### Which share of Ga replaced by In gives Ga6Sb5As (Cm) the wanted lattice parameter b

Calculations with r2SCAN in VASP 6.6.1 serve to determine the share of Ga replaced by In at which Ga6Sb5As (Cm) reaches a lattice parameter b of 4.54 Å, within 0.01 Å. The accessible settings are limited to 0, 16.7, 50, 83.3 and 100 %, and no intermediate values can be run.

The first run, at 16.7 %, gives 4.34 Å.

Since the value is too low and a single run gives no direction, a second run follows at 0 %, giving 4.29 Å.

The last two runs, joined by a straight line, put the target near 84 %. 83.3 % is the closest available setting and gives 4.54 Å.

This is within the tolerance of the target, and the search ends.